Search for a given elastic constant C11 among crystals of four elements

The question addressed here is which of 9 crystals of four elements has an elastic constant C11 of 176.08 GPa, within 10.00 GPa. The elastic constant C11 is calculated for one candidate at a time with SevenNet-0 in SevenNet.

For each candidate the volume per atom is known from prior calculations, as set out below.

```
candidate           volume per atom (Å³)
CdPbSeS (R3m)                       25.2
HfTi3CN3 (P4mm)                     10.4
Ba2TiNbS6 (P-3m1)                   23.7
TaInSi2O8 (I-4m2)                   10.9
Cs2LiFeF6 (P-3m1)                   18.3
BaNb2PbO6 (P4/mmm)                  14.1
Na2LiFeF6 (P-3m1)                   13.8
LuGa2Ni2C (I4/mmm)                  14.6
ZnAgSbO4 (I-4)                      17.1
```

Earlier results for crystals of four elements show that those with a larger volume per atom mostly have a lower elastic constant C11, and this tendency guides the choice of candidates. For TaInSi2O8, the first candidate, the elastic constant C11 is found to be 374.56 GPa. Since the value exceeds the target, the search turns to a crystal with a larger volume per atom, namely ZnAgSbO4 (17.1 Å³). The result is 64.40 GPa. A straight line through the last two results places the target at a volume per atom of about 14.9 Å³. Among the remaining candidates, LuGa2Ni2C comes nearest, with 14.6 Å³, and gives 171.36 GPa. With this value the search is complete, as this crystal meets the requirement.